The question was at which strain along [001] under uniaxial stress the volume per atom of MnCoNi6 (P4/mmm) would reach 11.22 Å³, within 0.01 Å³, and we answered it with PBE calculations in VASP. Only the settings -3, -1.5, 0, +1.5 and +3 % are admissible for the calculations.

To begin with we ran at 0 %, and the result was 11.17 Å³.

At this point the value was too low. We knew that stretching a crystal usually gives it more volume, so we moved to +3 %, which gave 11.28 Å³.

Going by a straight line through the two latest results, the target sat at roughly +1.4 %. The closest setting on offer was +1.5 %, which came out at 11.22 Å³.

That fell inside the tolerance, and we were done after three runs.

The runs we described are gathered here in the order in which we carried them out.

| strain (%) | volume per atom (Å³) |
|---|---|
| 0 | 11.17 |
| 3 | 11.28 |
| 1.5 | 11.22 |